Biaxial strain in the (10-10) plane as a control of the strain normal to the plane in InAlN2 (P3m1)

We determine the biaxial strain in the (10-10) plane at which the strain normal to the plane of InAlN2 (P3m1) reaches -0.76 %, within 0.10 %, using PET-MAD-S 1.6 calculations in UPET. Calculations are available only at -2, -1, +1 and +2 %.

We begin at -1 %, which gives 0.77 %.

The value so far is too high. Since a crystal that is stretched in a plane usually gets thinner across it, the next run used +1 %, which gave -0.72 %. The target of -0.76 % is thus met within the tolerance, and the search stops here.